A sequence of runs with PBEsol in VASP is carried out to identify the biaxial strain in the (001) plane at which the mean nearest-neighbour distance of ZrHfVN3 (Imm2) equals 2.1715 Å within 0.0010 Å. The settings considered here are restricted to -2, -1, 0, +1 and +2 %.

At 0 %, a value of 2.1687 Å is obtained.

It is known that stretching a crystal usually moves its atoms apart. With the current value too low, the calculation was therefore repeated at +1 %, which yielded 2.1759 Å. The target of 2.1715 Å lies between the results for the neighbouring settings 0 % and +1 %, but neither result falls within the tolerance. The closest is 0 %, with 2.1687 Å. Linear interpolation between the two results places the target at about +0.4 %.